Out of 12 crystals of two elements, the aim was to find one with a maximum zone-centre phonon frequency without LO shift of 185.21 cm⁻¹, allowing 30.00 cm⁻¹. Candidates were calculated one after another with LDA in SIESTA. For every candidate, the mean atomic mass had been known beforehand. The table below gave it.

| candidate | structure | mean atomic mass (u) |
|---|---|---|
| GeO2 | P4_2/mnm | 35 |
| Li2O | Pn-3m | 10 |
| SnS2 | Fd-3m | 61 |
| SrAu5 | P6/mmm | 179 |
| Ge4C | Imma | 61 |
| RuMo | WC type | 99 |
| Zr2Au | I4/mmm | 126 |
| AgO | P4_2/mmc | 62 |
| In2O | Pn-3m | 82 |
| HfNb3 | P-6m2 | 114 |
| SrN2 | I4/mmm | 39 |
| NbC | P6_3/mmc | 52 |

Earlier data on crystals of two elements showed a higher mean atomic mass mostly paired with a lower maximum zone-centre phonon frequency without LO shift. The next candidate was chosen with this in mind.

A first run was made for SnS2, giving 321.59 cm⁻¹. The last value exceeded the target, so In2O, with its higher mean atomic mass of 82 u, was calculated next, giving 336.29 cm⁻¹. Against expectation, In2O took the result further from the target. This showed that more than mean atomic mass was involved, and the search continued. Since the last result was too high, a candidate with a higher mean atomic mass was taken. For RuMo (99 u), 173.08 cm⁻¹ was obtained. This crystal met the target within the tolerance, and the search ended after three runs.